Bi2BrClO2 (single layer): steering its film height with the biaxial strain in its plane

At which biaxial strain in its plane does the film height of Bi2BrClO2 (single layer) reach 5.617 Å, to within 0.010 Å? Calculations with PBEsol in Quantum ESPRESSO answer the question. The available runs cover -2, -1, 0, +1 and +2 % and nothing in between.

Starting from 0 %, the calculation gives 5.473 Å.

The result lies below the target, and one run cannot tell whether to raise or lower the setting. A second run at −1 % probes this and gives 5.544 Å.

A linear estimate from the last two results points to about −2.0 %. We run the nearest available setting, −2 %, and get 5.615 Å.

This result falls inside the tolerance, and the search stops here.

For reference, the runs appear below in the sequence in which they were made.

| strain (%) | height (Å) |
|---|---|
| 0 | 5.473 |
| −1 | 5.544 |
| −2 | 5.615 |